Finding the thickness of a film with (100) faces that gives Na2TeO3 (Pma2) a chosen minimum direct gap

For Na2TeO3 (Pma2), we look for the thickness of a film with (100) faces that brings the minimum direct gap to 3.025 eV, allowing a tolerance of 0.007 eV. Each run is a PBE calculation in VASP. The settings open to us are limited to 5.3, 10.6, 15.9 and 21.2 Å, so only these can be considered.

A first run at 15.9 Å gives a value of 3.147 eV.

We are too high so far, but one point alone does not show the direction. A run at 10.6 Å gives 3.126 eV.

That step helped, though not enough, so we continue to 5.3 Å. The result there is 3.020 eV.

This is within the tolerance, so the search ends here.